Calculations with LDA in CP2K were used to find the biaxial strain in the (001) plane at which TiO2 (P4_2/mnm) has a strain normal to the plane of -0.37 %, within 0.07 %. Runs can be performed at -1, -0.5, +0.5 and +1 %, and at no other setting.

At -0.5 %, the first calculation gave 0.34 %. So far the result is too high. It is known that a crystal that is stretched in a plane usually gets thinner across it. The search therefore moves to +1 %. There the value is -0.64 %. A straight line through the last two runs reaches the target at about +0.59 %. The nearest available setting is +0.5 %, which gave -0.33 %. This lies within the tolerance of the target value. No further runs are needed.